# Tuning the density of FeCo2NiB4 (Pm) through the biaxial strain in the (010) plane

We searched for the biaxial strain in the (010) plane that gave FeCo2NiB4 (Pm) a density of 7.606 g/cm³, within 0.020 g/cm³. The calculations used LDA in VASP 6.6.1. The answer had to come from runs at -2, -1, 0, +1 and +2 %. Those were the only settings allowed.

The first run was at +2 %. It gave 7.542 g/cm³.

We had a value that was too low. The physics was clear: stretching a crystal usually lowers its density. So +1 % came next. Its result was 7.611 g/cm³. The result was close enough to the target of 7.606 g/cm³. The search ended after two runs.